## Finding the strain along [001] under uniaxial stress that gives Sn2Bi2O7 (Fd-3m) the wanted mean nearest-neighbour distance

To find the strain along [001] under uniaxial stress that brings the mean nearest-neighbour distance of Sn2Bi2O7 (Fd-3m) to 2.1556 Å, within a tolerance of 0.0005 Å, a sequence of MACE-MPA-0 calculations was run with MACE. Because runs can be performed only at -2, -1, 0, +1 and +2 %, the discussion that follows is confined to these settings.

The opening run is made at 0 % and returns 2.1517 Å.

The result so far was too low, and since stretching a crystal usually moves its atoms apart, the next run used +2 %, which gave 2.1555 Å.

Since this meets the target of 2.1556 Å within the tolerance, the search ended here, having required two runs in all.